# Searching crystals that contain indium for a target effective hole mass

The goal is to find, among 16 crystals that contain indium, one with an effective hole mass of 0.323 mₑ ± 0.060 mₑ. Each candidate is calculated with PBE+D3(BJ) in CP2K. Previous calculations provide the minimum direct gap of every candidate, as listed below.

```
candidate    structure  minimum direct gap (eV)
AlInBAs3            Cm                    0.470
Ga5InTe6            Cm                    0.684
Ga2InB2N5        I-4m2                    1.563
InAlN2           P-4m2                    1.134
GaInS2             R3m                    0.912
GaIn3TeSe3        P3m1                    0.324
Ga2InN3          I-4m2                    0.575
Al3In5As4P4         Cm                    0.590
Al3InAs2P2          Pm                    1.151
InP               R-3m                    0.578
Al3InSbAs3        Ima2                    0.639
AlInCdO4           R3m                    1.101
GaInSe2            R3m                    0.318
AlInS3        P6_3/mmc                    1.134
AlGa2InO6           R3                    2.498
InAlSb2          P-4m2                    0.509
```

In earlier results for crystals that contain indium, the effective hole mass is mostly larger where the minimum direct gap is larger. The search relies on this within these crystals.

We start with Ga2InN3. Its effective hole mass comes out as 0.186 mₑ. That is too low, so a crystal with a larger minimum direct gap comes next: Ga5InTe6, with a minimum direct gap of 0.684 eV. It gives 0.251 mₑ. Below the target, so the search turns to a larger minimum direct gap. GaInS2, at 0.912 eV, yields 0.292 mₑ. This crystal meets the target of 0.323 mₑ within tolerance, so the search stops.